This search covers 9 crystals of space group I-4m2. The goal is a shear modulus of 15.4 GPa within 2.0 GPa, and we calculate candidates one at a time using SevenNet-0 in SevenNet. For each candidate, the formation energy from earlier calculations is as follows.

| candidate | formation energy (eV/atom) |
|---|---|
| Hg3Se2S | -0.1794 |
| Cd3Se2S | -0.6315 |
| TiAl2Ir | -0.7671 |
| Be4CdS5 | -0.9305 |
| Zn4CuO5 | -1.2469 |
| Hf2SiSnO8 | -2.7832 |
| ZrCoRuSi2 | -0.8017 |
| Zn3Se2S | -0.7448 |
| YTaSi2O8 | -2.9597 |

Past results for crystals of space group I-4m2 point the way: a higher formation energy has mostly come with a lower shear modulus, and the choice follows from that.

Our first calculation is for Hg3Se2S and gives 9.9 GPa.

Too low a value calls for a lower formation energy. The candidate Cd3Se2S, with -0.6315 eV/atom, is calculated next and gives 13.8 GPa.

With that, the crystal we were after is found, after two runs.